Among films with (001) faces that contain antimony, a crystal with the wanted surface energy

We search 11 films with (001) faces that contain antimony for a surface energy of 0.319 J/m², within 0.040 J/m², and calculate the surface energy for one candidate at a time with PBEsol in VASP. The table below lists the mean nearest-neighbour distance for each candidate, taken from earlier calculations.

| candidate | crystal structure | film | mean nearest-neighbour distance (Å) |
|---|---|---|---|
| OsSbS(001) | P2_1/c | 5.8 Å | 2.3627 |
| Ir2SbAsS2(001) | P2_1 | 11.8 Å | 2.3665 |
| BiSb(001) | P2/c | 12.8 Å | 2.9322 |
| RuSbS(001) | P2_1/c | 5.7 Å | 2.3774 |
| Na3SbS4(001) | I-43m | 17.8 Å | 2.5576 |
| In2AuSb2(001) | P2/c | 5.7 Å | 2.7212 |
| CoSb2(001) | P2_1/c | 11.5 Å | 2.4572 |
| PdSb2(001) | C2/c | 12.0 Å | 2.6407 |
| YSb(001) | rock salt | 18.3 Å | 3.0306 |
| Ni3Sn2Sb2(001) | C2/m | 15.3 Å | 2.5563 |
| Mg4Sb2O(001) | I4/mmm | 14.4 Å | 2.4013 |

Among films with (001) faces that contain antimony, a larger mean nearest-neighbour distance mostly goes with a lower surface energy, according to earlier results. This guides which candidate I pick next. The first candidate is OsSbS(001), and its surface energy is 1.340 J/m². With the result above the target, we turn to a larger mean nearest-neighbour distance. The candidate BiSb(001) has a mean nearest-neighbour distance of 2.9322 Å and gives 0.299 J/m². That is close enough to 0.319 J/m², and the search ends with this crystal.